### Selecting from crystals of three elements by density

Which of 8 crystals of three elements has a density of 6.94 g/cm³? A deviation of up to 0.20 g/cm³ is accepted. The density is computed with PBE in VASP 6.6.1, for one crystal after another.

The following table lists the mean atomic mass of the candidates, which is already known.

<table>
<tr><th>candidate</th><th>structure</th><th>mean atomic mass (u)</th></tr>
<tr><td>HfBF</td><td>P4/nmm</td><td>69.4</td></tr>
<tr><td>BaBe5H10</td><td>Pm</td><td>12.0</td></tr>
<tr><td>Tb2Y2H</td><td>I4/mmm</td><td>99.3</td></tr>
<tr><td>SrTiC2</td><td>P6/mmm</td><td>39.9</td></tr>
<tr><td>SnBi5O2</td><td>P-3m1</td><td>149.5</td></tr>
<tr><td>MgCd3Se4</td><td>P-4m2</td><td>84.7</td></tr>
<tr><td>LaSiO</td><td>P-6m2</td><td>61.0</td></tr>
<tr><td>K2HfSe3</td><td>P6/mmm</td><td>82.3</td></tr>
</table>

The choice of candidates is guided by earlier results for crystals of three elements. In these, the density is mostly higher when the mean atomic mass is higher.

The search begins with MgCd3Se4, which gives a density of 4.83 g/cm³. The result lies below the target. The search moves to a higher mean atomic mass. The next candidate is Tb2Y2H, with 99.3 u. It yields 5.38 g/cm³. From the two latest results, a linear estimate puts the target at a mean atomic mass of 140.7 u. The next candidate is SnBi5O2, whose mean atomic mass is 149.5 u. The calculation gives 9.60 g/cm³. Search outcome: no match. The wanted crystal should have a mean atomic mass between 99.3 u and 149.5 u, according to the results and the rule that guided the search. The remaining candidates all lie outside this range. Of the crystals computed, Tb2Y2H came closest, with 5.38 g/cm³.